Step by step: choosing the biaxial strain in the (0001) plane for a wanted mean nearest-neighbour distance in HfSe2 (CdI2 type)

In this example, the question is at which biaxial strain in the (0001) plane the mean nearest-neighbour distance of HfSe2 (CdI2 type) reaches 2.670 Å, within 0.001 Å. To answer it, we run calculations with r2SCAN+rVV10 in VASP. For this question, the allowed settings are -0.5, 0, +0.5 and +1 %. A run at any other setting is not possible.

At 0 %, the first run comes out at 2.666 Å.

So far the value is too low. Since stretching a crystal usually moves its atoms apart, the next setting should lie on the side this points to, so we try +1 %. It gives 2.674 Å.

Using a straight line through the two latest results, the estimate is about +0.50 %. The closest setting we can use is +0.5 %, and it yields 2.670 Å.

We are now within the tolerance, which ends the search after three runs.